Tuning the mean nearest-neighbour distance of MgAg (CsCl type) through the biaxial strain in the (001) plane

In this exercise we ask at which biaxial strain in the (001) plane the mean nearest-neighbour distance of MgAg (CsCl type) reaches 2.844 Å, within 0.002 Å. We answer the question with PET-OMAD-S calculations in UPET 0.3.1. The calculations in this exercise can only be run at the following settings: -1.5, 0, +1.5 and +3 %.

As a starting point we take +1.5 %, and the result is 2.850 Å. Our current result is too high, and we know that stretching a crystal usually moves its atoms apart. This tells us which side of the range to search, and the next run, with -1.5 %, gives 2.836 Å. A straight line through the last two runs reaches the target at about +0.2 %. The nearest available setting is 0 %, and it gives 2.841 Å. At this point the search stops without success: the settings 0 % and +1.5 % are adjacent, their results bracket the target of 2.844 Å, and both lie outside the tolerance. The nearest result belongs to 0 % and is 2.841 Å. A straight line through the two points crosses the target near +0.5 %.